The aim here is to find the strain along [0001] under uniaxial stress at which the mean nearest-neighbour distance of Sc2AlGa3N6 (P3m1) comes to 2.125 Å, within 0.001 Å. Each step is a PBEsol calculation run in VASP. Calculations are available only at -2, -1, 0, +1 and +2 %, so the answer has to be one of these settings.

A first calculation at +1 % yields 2.129 Å. 0 % is the next choice: the value is too high, and stretching a crystal usually moves its atoms apart. It yields 2.124 Å. This is within the tolerance, so the search ends here. For the record, interpolating between the runs gives about +0.20 % as the setting for exactly 2.125 Å.